## Adjustment of pressure toward a set lattice parameter a for Lu2Ge2O5 (P-3m1)

The lattice parameter a of Lu2Ge2O5 (P-3m1) was to be brought to 3.395 Å, within 0.002 Å, by choosing the pressure. Each run used PBE in the unnamed plane-wave code. Runs were possible only at 0, 1.5, 3, 4.5 and 6 GPa.

Run 1 was made at 0 GPa and gave 3.419 Å. It is known that pressure usually shortens the lattice parameters. Because the current value was too high, 3 GPa was chosen next. It gave 3.395 Å. That met the target of 3.395 Å within the tolerance, which closed the search.